Crystals of space group F-43m screened for a target transverse speed of sound

The aim is to identify, among 10 crystals of space group F-43m, one with a transverse speed of sound of 2.2 km/s (within 0.1 km/s), calculating candidates one after another with PBEsol in the unnamed plane-wave code.

The volume per atom of each candidate, known from earlier calculations, is listed in the following table.

| candidate | volume per atom (Å³) |
|---|---|
| Fe2CoPb | 13.5 |
| BaCaAlRuO6 | 11.5 |
| ZrNi4Cu | 12.2 |
| TaIrWMo | 15.6 |
| Zn4SiSnO8 | 10.6 |
| MnAlFeNi | 11.3 |
| LiCoIrSi | 11.0 |
| NbRuMo2 | 15.4 |
| FeCoRuGe | 12.2 |
| NaLuRhSb | 18.6 |

Earlier results for crystals of space group F-43m show that those with a larger volume per atom mostly have a lower transverse speed of sound. This trend guided the choice of candidates.

The search opens with BaCaAlRuO6, whose transverse speed of sound comes out at 4.2 km/s.

As the value is above the target, NaLuRhSb is chosen next for its larger volume per atom of 18.6 Å³, and it gives 2.2 km/s.

This matches 2.2 km/s within the tolerance, and the search ends with this crystal.